The target is a band gap of 4.1 eV, within 0.1 eV, among 14 crystals of space group C2/m that contain oxygen. The band gap is obtained for one candidate at a time from PBEsol calculations in the unnamed plane-wave code. The table below gives, for each candidate, the formation energy from earlier calculations.

```
candidate	formation energy (eV/atom)
Li2Nb4O11	-2.5818
Li3InCo2O6	-1.5648
ScIn2Cu3O6	-1.5521
Ca3Nb2O8	-2.9291
Y2ScAu3O6	-2.2558
W2S3O3	-1.1009
InCu7O4	-0.3954
Y2ScCu3O6	-2.4018
Na2Cu2WO6	-1.4693
Mg2Nb2O7	-2.7378
Cd2Ag3BiO6	-0.6900
GaInAg2O4	-1.1593
Y2ScAg3O6	-2.3018
ZrHfGe2O8	-2.3945
```

Among crystals of space group C2/m that contain oxygen, a higher formation energy has mostly gone with a smaller band gap in earlier results, and the search makes use of this. The first crystal calculated is Mg2Nb2O7, with the result 3.4 eV. Since the value is too low, a candidate with a lower formation energy follows, namely Ca3Nb2O8 with -2.9291 eV/atom. The calculation gives 4.0 eV. This crystal is the one looked for, and no further candidates need to be examined.